## The density of YIr (CsCl type) as a function of share of Ir replaced by Cu

The question here: at what share of Ir replaced by Cu does the density of YIr (CsCl type) reach 7.7 g/cm³, within 0.3 g/cm³? We answer it with PET-OMAD-S calculations in UPET. Calculations can be done at 0, 25, 50, 75 and 100 % and at no other settings.

At 0 %, the first result is 12.1 g/cm³.

We started at the edge of the range and landed too high. From here the search can only go one way, so we try 50 %. This gives 9.2 g/cm³.

From a linear estimate, the target should lie near 76 %. The closest setting available is 75 %, giving 7.7 g/cm³.

This lands close enough to 7.7 g/cm³, and we stop.